At which pressure does the product of resistivity and mean free path of Ca (fcc) reach 15.4 ×10⁻¹⁶ Ω m², within 0.2 ×10⁻¹⁶ Ω m²? Calculations with optB88-vdW in VASP 6.6.1 are used to find out. Only the settings 0, 0.5, 1 and 2 GPa can be computed.

The first run, at 0 GPa, gives 12.1 ×10⁻¹⁶ Ω m². A value too low at the extreme setting leaves settings on one side only. Of these, 1 GPa comes next. Its result is 13.0 ×10⁻¹⁶ Ω m². The value moved toward the target without reaching it, so the search continues to 2 GPa. There the result is 15.5 ×10⁻¹⁶ Ω m². The target was 15.4 ×10⁻¹⁶ Ω m². This result is within the tolerance, so no further run is needed.